The target is a Young's modulus of 62.07 GPa for NaH (rock salt), with a tolerance of 2.00 GPa. The pressure is varied between runs, each calculated with PBEsol in VASP 6.6.1. At settings other than 0, 3, 6 and 12 GPa, no runs could be done.

The calculation at 0 GPa serves as a starting point and gives 47.79 GPa.

Since the search began at an end of the range and the result there is too low, only one side of the range is left to examine. The calculation at 3 GPa gives 61.33 GPa.

The deviation from the target is now within the tolerance, and the search is concluded.